A target minimum direct gap among crystals that contain nitrogen

Calculations with PBE0 in VASP search 13 crystals that contain nitrogen for a minimum direct gap of 3.049 eV, within 0.100 eV. One candidate is calculated at a time. The geometries come from an earlier relaxation with r2SCAN.

For all candidates, the mean atomic mass is known in advance. The values are as follows.

| candidate | structure | mean atomic mass (u) |
|---|---|---|
| Sc3Al2InN6 | C2 | 32.3 |
| YScAlN3 | Amm2 | 33.8 |
| Al3BN4 | Cm | 18.5 |
| ScAl3Ga4N8 | Pm | 32.3 |
| Sc3Si2N3O4 | I-4m2 | 24.8 |
| Sc3AlN4 | C2/m | 27.2 |
| Mg3Zn3In4N8 | C2 | 46.7 |
| Na3V6N11 | P4bm | 26.4 |
| Mg3Zn3Ga4N8 | C2 | 36.7 |
| InN | wurtzite | 64.4 |
| GaIn3N4 | R-3m | 58.8 |
| Sc3Al3Ga5BN12 | P31m | 31.0 |
| Mg3Zn3Al4N8 | C2 | 27.2 |

Earlier results for crystals that contain nitrogen show that those with a higher mean atomic mass mostly have a smaller minimum direct gap. This trend guided the choice of candidates. The search starts with Sc3Al3Ga5BN12. The result is 4.252 eV. This lies above the target. A higher mean atomic mass is needed. Mg3Zn3In4N8 has 46.7 u and gives 1.704 eV. From the last two results, a linear estimate gives a mean atomic mass of about 38.4 u. The next candidate is Mg3Zn3Ga4N8, with 36.7 u. It gives 3.050 eV. This is the crystal that was looked for. No further crystals were checked.